Using PBEsol in the unnamed code, runs at several settings of share of Ge replaced by Si are made until the lattice parameter c of Ge (P4_32_12) lies within 0.020 Å of 6.949 Å. Only the following settings are available: 0, 33.3, 50, 75 and 100 %.

Run one is made at 50 % and gives 6.818 Å. Too low so far. A second run at 75 %, needed to see the direction, gives 6.758 Å. Wrong direction: the value moved away from the target, so 33.3 % is tried on the other side and gives 6.874 Å. From the last two runs, a linear estimate gives about 6 %. Of the settings available, 0 % is nearest: 6.998 Å. The target of 6.949 Å lies between the results for 0 % and 33.3 %, which are neighbouring settings, but neither result is within the tolerance. The closest is 0 %, with 6.998 Å. A straight line between the two results reaches the target at about 13 %.